**Choosing the strain along [010] under uniaxial stress that gives HfTa2NbO8 (Imm2) a target density**

We search for the strain along [010] under uniaxial stress that gives HfTa2NbO8 (Imm2) a density of 8.89 g/cm³ within 0.01 g/cm³. The density is calculated with r2SCAN in VASP 6.6.1. Only the settings -3, -2, -1 and 0 % are available for calculation.

The first run, at 0 %, gives 8.80 g/cm³. The search has so far given a value that is too low. We used the fact that stretching a crystal usually lowers its density to choose the next setting. That setting is -2 %. The result is 8.89 g/cm³. The deviation from 8.89 g/cm³ is within the tolerance. In total, the search took two runs.